For K2PO3F (Pnma), I searched for the share of K replaced by Cs that gives a mean nearest-neighbour distance of 1.8608 Å, within 0.0060 Å. The runs used PBEsol in VASP 6.6.1. The settings available to me are 0, 25, 50, 75 and 100 %, and nothing in between.

Starting at 50 %, I got 1.9268 Å. This is too high. I needed a second point to see the direction. At 25 % I get 1.9034 Å. That step went the right way but not far enough. So I went further, to 0 %. It gives 1.8631 Å. This is close enough to 1.8608 Å. The search ends after three runs.